Which biaxial strain in the (0001) plane gives TaMoSe2S2 (P3m1) a density of 7.06 g/cm³, within 0.03 g/cm³? Calculations with rev-vdW-DF2 in CP2K 2026.2 will tell us. Here the choice is fixed in advance: a run is possible at -1.5, 0, +1.5 and +3 % and at no other setting.

The first run, at 0 %, gives 6.88 g/cm³.

Here is the reasoning. The value is too low, and stretching a crystal usually lowers its density. Following that, we pick -1.5 % and get 7.05 g/cm³.

Here the result is inside the tolerance, and the search is done after two runs.